### Screening crystals that contain hydrogen for a target electronic permittivity

This search covers 10 crystals that contain hydrogen, and the aim is an electronic permittivity of 3.6 within 0.1. Candidates are calculated one by one with PBE in Quantum ESPRESSO. All calculations start from structures previously relaxed with PBEsol. The table below lists the band gap for each candidate, taken from earlier calculations.

| candidate | structure | band gap (eV) |
|---|---|---|
| NaHF2 | R-3m | 7.0 |
| KHF2 | I4/mcm | 7.2 |
| Ca2HN | P-3m1 | 1.7 |
| CsRbH2 | P4/mmm | 2.1 |
| AgHF2 | R-3m | 1.6 |
| Na2LiAlH6 | Fm-3m | 2.7 |
| CsH | rock salt | 2.3 |
| LaH2F | P6/mmm | 2.5 |
| RbKH2 | P4/mmm | 2.8 |
| RbH | rock salt | 2.9 |

Guiding the choice is a trend seen in earlier results for crystals that contain hydrogen, where a larger band gap mostly goes with a lower electronic permittivity. For LaH2F, the first candidate, the electronic permittivity comes out as 3.8. With the result too high, RbH is chosen for its larger band gap of 2.9 eV. It yields 2.8. Drawing a straight line through the two latest results gives a band gap of about 2.6 eV. Among the remaining crystals, Na2LiAlH6 (2.7 eV) is nearest, with a result of 3.6. That value lies close enough to 3.6, and this crystal ends the search after three runs.